## Selecting crystals that contain selenium by minimum direct gap

Target: a minimum direct gap of 1.923 eV (within 0.040 eV) among 10 crystals that contain selenium. Candidates are calculated one at a time with r2SCAN+D3(BJ) using VASP. For each candidate, the mean nearest-neighbour distance is known from earlier calculations:

\begin{tabular}{lrr}
\hline
candidate & structure & mean nearest-neighbour distance (Å) \\
\hline
WMoSe4 & Cm & 2.526 \\
Bi2Se2O & P4/nmm & 2.580 \\
Bi6Te3Se4S2 & P-1 & 2.870 \\
Pt3SnSe8 & C2/m & 2.531 \\
SbAs3Te4Se2 & Pm & 2.806 \\
GaBiTeSe2 & R3m & 2.784 \\
W3MoTe4Se4 & Cm & 2.593 \\
Zn4Te3Se & Pmm2 & 2.540 \\
ZnCd5Se3S3 & P3m1 & 2.524 \\
GeAsSe & Pnna & 2.392 \\
\hline
\end{tabular}

Among crystals that contain selenium, a larger mean nearest-neighbour distance has mostly gone with a smaller minimum direct gap in earlier results. The choice of the next candidate relies on this, within crystals that contain selenium only. Starting with W3MoTe4Se4, the calculated minimum direct gap is 1.173 eV. The next candidate, GeAsSe, has a smaller mean nearest-neighbour distance of 2.392 Å and gives 1.947 eV. The value lies within the tolerance, so this crystal is the answer to the search.